This section follows a search for the biaxial strain in the (100) plane at which the volume per atom of BaSrZr2O6 (Amm2) equals 14.51 Å³ within 0.06 Å³, using MACE-MPA-0 in MACE. It is worth keeping in mind that the runs are limited to a fixed set of settings, namely -3, -1.5, 0, +1.5 and +3 %.

A first calculation at 0 % yields 15.13 Å³. As stretching a crystal usually gives it more volume, and the present value is too high, the search moves towards -1.5 %. With this setting we obtain 14.80 Å³. The linear estimate from the last two runs is about -2.8 %. The nearest available setting is -3 %, and there the value is 14.48 Å³. The result therefore meets the target of 14.51 Å³ within the tolerance, and we end the search.